Finding a suitable elastic constant C13 among crystals that contain indium

Among 10 crystals that contain indium, we search for one whose elastic constant C13 equals 115.10 GPa to within 3.00 GPa. Each candidate is calculated in turn with PBE in Quantum ESPRESSO 7.5. Earlier calculations provide the formation energy for all of the candidates, summarised in the table that follows.

| candidate | formation energy (eV/atom) |
|---|---|
| Ga2InN3 (P6_3mc) | −0.214 |
| In3SbP2 (I-4m2) | −0.155 |
| ScInN2 (P-4m2) | −0.756 |
| AlInP2 (P-4m2) | −0.424 |
| GaInO3 (P6_3/mmc) | −1.700 |
| InSb (wurtzite) | −0.108 |
| AlInP2 (R3m) | −0.410 |
| In2MoO6 (P4_2/mnm) | −1.623 |
| InBiN2 (R-3m) | 0.597 |
| ScAl2InN4 (I-4) | −1.028 |

Within crystals that contain indium, earlier results link a higher formation energy to a lower elastic constant C13 in most cases, which offers a guide for the search. We begin with In3SbP2, for which the calculation gives 38.51 GPa. This is too low, so a crystal with a lower formation energy is chosen next: In2MoO6, with a formation energy of −1.623 eV/atom. It gives 114.93 GPa. Since this result falls within the tolerance, this is the crystal that was sought, found after two runs.